Target electron affinity within films that contain sulfur

Which of 11 films that contain sulfur has an electron affinity of 2.664 eV, within 0.080 eV? The electron affinity is calculated with HSE06@PBE in GPAW 26.7.0, one candidate at a time. The geometries come from an earlier relaxation with PBEsol.

Candidates and their band gap, known from earlier calculations:

| candidate | crystal structure | film | band gap (eV) |
|---|---|---|---|
| Ge4Te2SeS(010) | Cm | 8.0 Å | 1.052 |
| HfSO(001) | P2_13 | 5.6 Å | 3.761 |
| MgPbSeS(11-20) | R3m | 8.0 Å | 2.427 |
| CdSO4(100) | Pmn2_1 | 6.5 Å | 4.866 |
| ZrSO(001) | P2_13 | 5.7 Å | 3.500 |
| Na2Zn2S3(010) | P2_1/c | 7.1 Å | 3.494 |
| GaInS3(10-10) | R32 | 7.4 Å | 2.414 |
| In2SeS(100) | Pmn2_1 | 6.0 Å | 1.283 |
| ZnS(10-10) | wurtzite | 6.6 Å | 3.586 |
| ZrHfS4(010) | P2_1/c | 12.5 Å | 1.937 |
| Cd2PbS3(100) | Imm2 | 6.3 Å | 2.288 |

Guide for films that contain sulfur, from earlier results: a larger band gap mostly comes with a smaller electron affinity.

1. For In2SeS(100), the first candidate, the result is 4.631 eV.
2. The result exceeds the target, so the search moves to a larger band gap: HfSO(001) (3.761 eV) yields 2.616 eV.

The match to 2.664 eV identifies this crystal as the one sought. Two runs were made in all.